Search among crystals of space group P-43m for a target density

Among 15 crystals of space group P-43m, one with a density of 4.8 g/cm³, within 0.1 g/cm³, was sought. Candidates were calculated one after another with WC in GPAW.

The mean atomic mass of each candidate was already known and is listed below.

```
candidate  mean atomic mass (u)
Ga3AlAs4                   67.0
Si3Sb4                     81.6
Si3As4                     54.8
MgZn3S4                    43.6
Ga4SbAs3                   78.2
Mg3ZnS4                    33.3
Ga4As3P                    66.8
In4PN3                     66.5
Al4PN3                     22.6
Ga4SbP3                    61.7
Ga4AsP3                    55.8
Ga4Sb3As                   89.9
GaB3P4                     28.3
Si3C5                      18.0
Ga4PN3                     44.0
```

The search drew on earlier results for crystals of space group P-43m, in which a higher mean atomic mass mostly coincided with a higher density. The first candidate was Si3Sb4, with a calculated density of 5.0 g/cm³. The result lay above the target. The next candidate, Ga4SbAs3, had a lower mean atomic mass (78.2 u) and gave 5.3 g/cm³. With Ga4SbAs3 the result moved away from the target, contrary to the rule of thumb. More than the mean atomic mass was involved, so the search went on. Since the value exceeded the target, Ga3AlAs4 was chosen for its lower mean atomic mass of 67.0 u. Its result was 4.8 g/cm³. With this result inside the tolerance, the crystal was identified and no further candidates were examined. The search used three runs.